**Locating a target shear modulus among crystals that contain indium**

Among 10 crystals that contain indium, the search is for one with a shear modulus of 147 GPa within 3 GPa, using PET-MAD-S 1.6 calculations in UPET, one candidate at a time. Earlier calculations give the formation energy of each candidate, as listed below.

| candidate | structure | formation energy (eV/atom) |
|---|---|---|
| Y2Sc3Al2InN8 | Pm | -1.5741 |
| AlGa3In2P6 | P3m1 | -0.4695 |
| Sc5InN6 | Cmmm | -1.8361 |
| AlGaIn2B2As6 | Cm | -0.1649 |
| Al3In2Sb2P3 | Cm | -0.3818 |
| Al2GaIn5Sb8 | Imm2 | -0.2303 |
| GaIn3Tl4C6 | Pm | 1.1763 |
| Al3In3PN5 | P3m1 | -0.6114 |
| AlIn3SbP3 | Amm2 | -0.3573 |
| AlGaIn2N4 | P3m1 | -0.5395 |

Among crystals that contain indium, a higher formation energy has mostly gone with a lower shear modulus in earlier results. The choice of candidates follows this trend. The first candidate is AlGaIn2B2As6, with a shear modulus of 47 GPa. With the result too low, Y2Sc3Al2InN8 is chosen for its lower formation energy of -1.5741 eV/atom. It yields 116 GPa. The value lies below the target, so the search turns to a lower formation energy and takes Sc5InN6, at -1.8361 eV/atom. This gives 148 GPa. This crystal is the one the search was looking for, found after three runs.